### Searching crystals of space group Amm2 that contain germanium for a target minimum optical phonon frequency

This search goes through 10 crystals of space group Amm2 that contain germanium looking for a minimum optical phonon frequency of 81 cm⁻¹ within 4 cm⁻¹. The minimum optical phonon frequency of each candidate comes from a separate PET-OMat-S calculation in UPET.

Each candidate's mean nearest-neighbour distance is known from previous calculations and is listed below.

| candidate | mean nearest-neighbour distance (Å) |
|---|---|
| CoPd5Si2Ge | 2.40 |
| Ni2Ir4Ge3 | 2.51 |
| W2Si3Ge | 2.63 |
| Gd2SiGe | 2.81 |
| TiMoSi3Ge | 2.64 |
| Pd5PtSi2Ge | 2.48 |
| CoNi5Si2Ge | 2.35 |
| CoPt5Si2Ge | 2.39 |
| ZrSiGe2 | 2.53 |
| Mo2SiGe3 | 2.66 |

The search draws on a trend seen in earlier results for crystals of space group Amm2 that contain germanium: a larger mean nearest-neighbour distance mostly comes with a higher minimum optical phonon frequency.

The first candidate is W2Si3Ge, and its minimum optical phonon frequency comes out at 137 cm⁻¹. Above target. Going to a smaller mean nearest-neighbour distance, we calculate CoPd5Si2Ge (2.40 Å) and get 65 cm⁻¹. Drawing a straight line through the two latest results, we expect the target near a mean nearest-neighbour distance of 2.45 Å. The closest remaining candidate is Pd5PtSi2Ge (2.48 Å), which gives 55 cm⁻¹. The rule of thumb did not hold for Pd5PtSi2Ge, whose result moved away from the target. So mean nearest-neighbour distance alone does not decide it. Since we fell short, the next choice is ZrSiGe2, with a larger mean nearest-neighbour distance of 2.53 Å. Its result is 79 cm⁻¹. Since the value is within the tolerance, this is the crystal the search was meant to find.